The aim is to find the biaxial strain in the (001) plane at which Co2Ni2Si3Ge (Pm) has a volume per atom of 12.37 Å³, within 0.02 Å³. Method: SevenNet-0 in SevenNet. The search is limited to -3, -1.5, 0, +1.5 and +3 %, as runs at other settings are not possible.

Starting at 0 % gives 12.28 Å³.

The value so far is too low. Since stretching a crystal usually gives it more volume, the next setting is +3 %. It gives 12.47 Å³.

A linear estimate from the last two runs puts the target near +1.4 %. The closest setting, +1.5 %, gives 12.38 Å³.

This meets the target of 12.37 Å³ within the tolerance, and the search ends after three runs.